# Adjustment of the pressure of PbSb (rock salt) by volume per atom

At which volume per atom does the pressure of PbSb (rock salt) come to -5.4 GPa, to within 0.3 GPa? Calculations with LDA in VASP 6.6.1 are used to answer this. Calculations are available only at the following settings: 27.446, 28.242, 29.037, 29.064, 29.907, 30.749, 31.424, 32.219, 32.434, 33.277 and 34.119 Å³.

A first calculation at 33.277 Å³ returns -4.6 GPa. So far the result is too high. It is known that a smaller volume means a higher pressure. The search therefore moves to 34.119 Å³, which yields -5.3 GPa. This lies within the tolerance around the target of -5.4 GPa, and the search ends after two runs.